Finding the shear strain between [100] and [001] that gives Pt3Ir (P4/mmm) a wanted mean nearest-neighbour distance

We want the mean nearest-neighbour distance of Pt3Ir (P4/mmm) to come to 2.748 Å, within 0.001 Å, by changing the shear strain between [100] and [001]. Calculations with PET-OMat-S in UPET 0.3.1 show when it does. Keep in mind that runs can be done at 0, +1.2, +2.4 and +3.6 % and nowhere in between.

At 0 %, the first result is 2.754 Å. The first result, taken at an end of the range, was too high. That leaves settings on one side only, so we go on with +2.4 %, which yields 2.742 Å. From the last two runs, a linear estimate puts the target at about +1.2 %. At +1.2 %, the nearest available setting, the result is 2.748 Å. This meets the target within the tolerance, and the search ends.